**Searching crystals that contain nitrogen for a target density**

The question is which of 10 crystals that contain nitrogen has a density of 3.60 g/cm³, within 0.40 g/cm³. We calculate the density one candidate at a time with PBE in the unnamed plane-wave code. Here is the known mean atomic mass for every candidate.

```
candidate        mean atomic mass (u)
VHg2N2 (P-4m2)                   96.0
Al2BN3 (P4/mmm)                  17.8
ScTi3N3 (Pm-3m)                  32.9
TlPtN (P4/mmm)                  137.8
AlIn2N3 (Cmmm)                   49.8
Mn2SbN3 (R-3m)                   45.6
Ta2N (P-31m)                    125.3
Be5GeN2 (P3m1)                   18.2
TiW2N3 (R32)                     76.3
ZrAg2N2 (P-3m1)                  67.0
```

Earlier results for crystals that contain nitrogen show that a higher mean atomic mass mostly goes with a higher density. We use that to guide the choice.

We start with Ta2N. Its density is 15.45 g/cm³.

That is too high, so we move to a crystal with a lower mean atomic mass: Al2BN3, at 17.8 u. It gives 2.55 g/cm³.

Linear estimate from the last two results: a mean atomic mass of about 26.6 u. Among the candidates left, ScTi3N3 is closest (32.9 u) and gives 4.80 g/cm³.

From the last two runs, a linear estimate suggests a mean atomic mass near 24.8 u. Be5GeN2 is closest among the rest at 18.2 u, and it comes out at 3.24 g/cm³.

This crystal fits the requirement, which wraps up the search after four runs.